**Screening crystals that contain yttrium for a target effective electron mass**

This memo covers a search through 8 crystals that contain yttrium for an effective electron mass of 0.8 mₑ, with a tolerance of 0.1 mₑ. I run PW91 calculations in FLEUR on one candidate at a time. I did not relax the structures in this step. They had been relaxed with PBE beforehand. The table below lists the band gap of each candidate from earlier calculations.

\begin{tabular}{lrr}
\hline
candidate & structure & band gap (eV) \\
\hline
Y3C2I & P-3m1 & 0.4 \\
LaYO3 & P3m1 & 4.0 \\
YIn2N3 & P-3m1 & 0.8 \\
Y2GaInN4 & P-42m & 0.5 \\
Y2Sc4AlInN8 & P-1 & 0.7 \\
Y2Sc2InN5 & R3m & 0.6 \\
YScAl2N4 & Pmm2 & 0.9 \\
LaYH2O2 & P4/nmm & 2.4 \\
\hline
\end{tabular}

I picked the candidate using earlier results for crystals that contain yttrium, where the effective electron mass is mostly larger when the band gap is larger.

First run: YScAl2N4, giving 0.4 mₑ. Since the result is below the target, I picked a crystal with a larger band gap: LaYH2O2, at 2.4 eV. It gives 0.8 mₑ. This is the crystal I was looking for, so the search ends here.